### How the strain along [100] under uniaxial stress can be chosen to give PtRhPb4 (Cmme) a required density

In this example we ask at which strain along [100] under uniaxial stress the density of PtRhPb4 (Cmme) reaches 13.25 g/cm³, within 0.01 g/cm³. We answer the question with calculations using PBE in Quantum ESPRESSO. Only the settings -1, 0, +1 and +2 % are available for the calculations.

The first run, at 0 %, gives 13.21 g/cm³. The value so far is too low. We know that stretching a crystal usually lowers its density, so the next setting to try is -1 %. It gives 13.25 g/cm³. The result meets the target of 13.25 g/cm³ within the tolerance, and no further runs are needed.